A band gap of 1.36 eV, within 0.09 eV, is the target. The 13 candidates are crystals of space group I-42m, and each is calculated individually with PBEsol in VASP 6.6.1. The table below gives the known mean atomic mass for every candidate.

| candidate | mean atomic mass (u) |
|---|---|
| VAu3O4 | 88 |
| AlInTl2Se4 | 108 |
| TiZnCu2S4 | 46 |
| V2FeCoNi6Pd6 | 75 |
| MnAg2SnS4 | 65 |
| Mg2SiSnN4 | 31 |
| ZnAl2Se4 | 62 |
| Ga4SbPN2 | 57 |
| Y2ZrPbO6 | 57 |
| Ba6VSiO10 | 59 |
| KZr2BiO6 | 53 |
| Cu3PTe4 | 92 |
| TiCu2HgS4 | 63 |

Among crystals of space group I-42m, a higher mean atomic mass mostly goes with a smaller band gap, as earlier results show. The search uses this to choose the next candidate.

1. The search starts with TiCu2HgS4, which gives 0.32 eV.
2. Since the result is too low, TiZnCu2S4 is chosen next for its lower mean atomic mass of 46 u. It yields 0.61 eV.
3. A result that is too low calls for a lower mean atomic mass. The candidate Mg2SiSnN4 has 31 u. It yields 1.30 eV.

With this result, the target of 1.36 eV is met within the tolerance. The crystal sought has thus been found.